TiWO5 (I4mm): pressure needed for a given band gap

Target: band gap of 0.80 eV for TiWO5 (I4mm), within 0.01 eV. Setting to vary: pressure. Calculations with vdW-DF-cx in SIESTA 5.4.2. Settings are limited to 0, 4, 8, 12 and 16 GPa. Other values cannot be run.

First run at 0 GPa: 0.66 eV.

Too low at the first run, which sat at the edge of the settings. So we can only go one way. The next run uses 8 GPa. Result: 0.80 eV.

That is within the tolerance. We stop here.